Finding the biaxial strain in the (001) plane at which SnO2 (P4_2/mnm) has a given volume per atom

Find the biaxial strain in the (001) plane for which the volume per atom of SnO2 (P4_2/mnm) equals 12.607 Å³, within 0.030 Å³. The calculations use PBEsol and run in VASP 6.6.1. Calculations are available only at 0, +1.2, +2.4 and +3.6 %.

At 0 %, the first calculation gives 12.214 Å³. The value so far is too low. We know that stretching a crystal usually gives it more volume. So the next setting is +2.4 %, on the side this points to. It gives 12.608 Å³. The result lies within the tolerance. We are done after two runs.